Finding the pressure at which ScGaN2 (P3m1) reaches a target density

The density of ScGaN2 (P3m1) should come to 4.64 g/cm³, within 0.02 g/cm³. Calculations in UPET 0.3.1 with PET-OMat-S show at which pressure this happens. Runs are possible only at 0, 5, 10 and 15 GPa.

A run at 0 GPa opens the search with 4.48 g/cm³.

The value so far is too low. Since pressure raises the density, the next run uses 5 GPa. It gives 4.63 g/cm³. This meets the target: at 5 GPa, the value is 4.63 g/cm³, after two runs.